# Picking a crystal by its mean nearest-neighbour distance: a look at crystals with the rock-salt structure

Here the goal is a mean nearest-neighbour distance of 3.544 Å, to within 0.040 Å, and the candidates are 11 crystals with the rock-salt structure. Using PET-OMat-S in UPET, we calculate them one at a time.

What we already know is the mean atomic mass of each crystal:

```
candidate  mean atomic mass (u)
TmP                       100.0
SrSe                       83.3
KH                         20.1
CeS                        86.1
ScSb                       83.4
LiH                         4.0
ZrN                        52.6
ScBi                      127.0
TlI                       165.6
MnO                        35.5
NaH                        12.0
```

Previous results give us a rule of thumb for crystals with the rock-salt structure. When their mean atomic mass is higher, their mean nearest-neighbour distance is mostly larger too, and this guides the choice. Our first calculation, for NaH, gives 2.415 Å. Since the value falls short, we look for a higher mean atomic mass and choose ScBi, with 127.0 u. Its result is 3.020 Å. That is too low, so the next pick has a higher mean atomic mass: TlI, at 165.6 u. It gives 3.560 Å. That settles it: this crystal is the one we were after.